Tuning the band gap of MgTe (P4_2/mnm) through the pressure

To find the pressure at which MgTe (P4_2/mnm) attains a band gap of 4.56 eV, within 0.01 eV, we performed a series of GLLB-SC calculations with GPAW. Structural relaxation had been carried out separately with r2SCAN before the properties were computed. Since runs are possible only at 0, 0.5, 1 and 1.5 GPa, the answer is restricted to these values.

The search started from 0 GPa, which gives a value of 4.52 eV. With the first run at the edge of the range giving too low a value, the search could continue in one direction only, and the run at 0.5 GPa then gave 4.56 eV. This value lies within the tolerance, so the search was complete after two runs.